From a pool of 8 films that contain barium, one candidate at a time is calculated with PBE0@PBE in GPAW, with the goal of finding an electron affinity of 2.40 eV to within 0.08 eV. Prior to these calculations, all structures were relaxed using PBE. The candidates are listed below together with their band gap, as obtained in earlier calculations.

```
candidate         crystal structure                     film  band gap (eV)
BaHgO2(11-20)                  R-3m                    4.2 Å            4.9
BaSrS2(001)                       –  12 Å, Ba at the surface            3.9
BaCl2(111)                 fluorite                    8.5 Å            7.3
BaBrCl(100)                  P4/nmm                    7.4 Å            6.7
BaSb2O6(11-20)                P-31m                   10.8 Å            4.6
Ba4In2Te2S5(100)             P4/mbm                    8.5 Å            3.7
BaGa2As2(010)                P2_1/c                   20.2 Å            1.8
BaLaGaO4(100)                  I4mm                    7.9 Å            4.3
```

The choice of candidates is guided by the observation, from earlier results for films that contain barium, that a larger band gap tends to coincide with a smaller electron affinity. For the first candidate, BaCl2(111), the calculated electron affinity is 1.17 eV. As this falls short of the target, a crystal with a smaller band gap is chosen next: BaHgO2(11-20), with 4.9 eV, which gives 1.45 eV. The result is below the target, so Ba4In2Te2S5(100), with a smaller band gap of 3.7 eV, is calculated next and gives 2.24 eV. Since the result lies below the target, the next candidate should have a smaller band gap. The choice is BaGa2As2(010) (1.8 eV), giving 3.08 eV. On the basis of the results obtained and the rule guiding the search, the sought crystal is expected to have a band gap between 1.8 eV and 3.7 eV. None of the remaining untested candidates falls within this interval, and the search therefore ends without a match after four runs. The closest result was obtained for Ba4In2Te2S5(100), at 2.24 eV.